Our question: among 10 crystals that contain selenium, which one has a density of 4.568 g/cm³, to within 0.100 g/cm³? Each candidate is calculated separately with PBE in VASP. Each candidate's mean atomic mass is known in advance and appears in the table.

```
candidate,structure,mean atomic mass (u)
Zn3Cd5SeS7,P3m1,66.35
CdSn4Se4S,Imm2,93.52
SnPb2Se2S,P3m1,120.52
Hg3Pb5Se4S4,R3m,130.12
NaCrSe2,R-3m,58.23
BaPb3Se4,Pm-3m,134.35
CsNaSe,P4/nmm,78.29
MgZn2Se2S,P-3m1,57.51
ZnCd2NiSe4,Pm,83.10
NaMo3Se3,P6_3/m,78.25
```

Earlier results for crystals that contain selenium show that those with a higher mean atomic mass mostly have a higher density. We can use this to guide our choice. The first candidate is Hg3Pb5Se4S4, and its density comes out as 6.292 g/cm³. Too high. The next candidate should have a lower mean atomic mass, so we take ZnCd2NiSe4, at 83.10 u, and get 5.388 g/cm³. We are above the target, so we go to NaCrSe2, whose mean atomic mass of 58.23 u is lower. This gives 4.584 g/cm³. This crystal matches the target closely enough, and the search is complete.